We look for a crystal among 8 crystals of space group P-6m2 whose maximum zone-centre phonon frequency without LO shift is 307.1 cm⁻¹, to within 10.0 cm⁻¹. Candidates are calculated one by one with PET-MAD-S 1.6 in UPET. For each candidate, the mean nearest-neighbour distance from earlier calculations is as follows.

| candidate | mean nearest-neighbour distance (Å) |
|---|---|
| WMoN2 | 2.17 |
| Na6SeC | 2.66 |
| TiAlWC | 2.28 |
| Ge2Pb | 2.57 |
| RbPb2PBr2 | 3.15 |
| Na8Al3InPb4 | 3.12 |
| Y2AlAs3 | 2.83 |
| Ba2Cu2CS | 2.51 |

For crystals of space group P-6m2, earlier results suggest that a larger mean nearest-neighbour distance usually comes with a lower maximum zone-centre phonon frequency without LO shift, and the search follows this. Starting with Na8Al3InPb4, we obtain 188.5 cm⁻¹. The value lies below the target. The next candidate, Y2AlAs3, has a smaller mean nearest-neighbour distance of 2.83 Å and yields 301.1 cm⁻¹. So this is the crystal that was looked for, and no further candidates need to be checked.